I searched 9 crystals of space group I4/mmm that contain oxygen for a refractive index at 589 nm with excitons of 2.08, with a tolerance of 0.01, calculating one candidate at a time with HSE06+BSE in VASP. Before these calculations, the geometries had already been relaxed with r2SCAN. The table below gives the known mean atomic mass of each candidate.

```
candidate  mean atomic mass (u)
Mg6ZnO7                   23.09
Ca2SiO4                   24.61
BaO2                      56.44
Sr2SiO4                   38.19
Mg6CdO7                   26.45
Mg4ZnO5                   24.26
Ba2GeO4                   58.76
Ba2ZrO4                   61.41
Ba2HfO4                   73.88
```

Earlier results for crystals of space group I4/mmm that contain oxygen suggest that the refractive index at 589 nm with excitons is mostly higher when the mean atomic mass is higher. That guided my choice. For Mg4ZnO5, my first candidate, the refractive index at 589 nm with excitons is 1.90. The value is too low, so BaO2 is tried next for its higher mean atomic mass of 56.44 u. It gives 1.91. To bring the value up, Ba2HfO4 is chosen for its higher mean atomic mass (73.88 u). Result: 2.08. That matches 2.08, so this is the crystal I was after, found in three runs.